# Search over biaxial strain in the (001) plane for a target band gap in ZrHfO4 (P-4m2)

Objective: a band gap of 5.35 eV ± 0.02 eV for ZrHfO4 (P-4m2), reached by adjusting the biaxial strain in the (001) plane. Method: mBJ, run in VASP. The geometries were taken from a previous relaxation with LDA. No settings other than 0, +0.8, +1.6 and +2.4 % can be run.

At 0 %, the first calculation yields 5.49 eV. Setting +0.8 % was chosen next. The first run, at the end of the available range, had given a value above the target, which leaves only settings on one side. The run with +0.8 % gives 5.35 eV. The search ends here, since the result is close enough to the target. Total: two runs.